Target density of NaLiTe2 (P6_3/mmc) and the corresponding biaxial strain in the (0001) plane

A density of 4.380 g/cm³, within 0.010 g/cm³, was sought for NaLiTe2 (P6_3/mmc) by varying the biaxial strain in the (0001) plane. All runs were performed with PBEsol in VASP 6.6.1. Calculations can be performed only at the following settings: -1.5, -0.75, 0, +0.75 and +1.5 %.

The first run, at +1.5 %, gave 4.207 g/cm³. Because stretching a crystal usually lowers its density, a value that is too low indicates on which side the next setting should lie. Accordingly, 0 % was tried, with a result of 4.318 g/cm³. By a linear estimate, the target is reached at about −0.84 %. The run at the nearest setting, −0.75 %, yielded 4.376 g/cm³. As this falls within the tolerance, no further settings were examined.